We want to find the strain along [001] under uniaxial stress at which La4BiSb3 (Pm-3m) has a mean nearest-neighbour distance of 3.2408 Å, to within 0.0040 Å, using r2SCAN calculations in the unnamed code. Calculations are available only at the following settings: -2.25, -1.5, -0.75 and 0 %.

The first run, at 0 %, gives 3.2930 Å.
The value so far is too high. Since stretching a crystal usually moves its atoms apart, the next setting to try is -1.5 %, which gives 3.2436 Å.
At -1.5 % we obtain 3.2436 Å, which meets the target. The search needed two runs.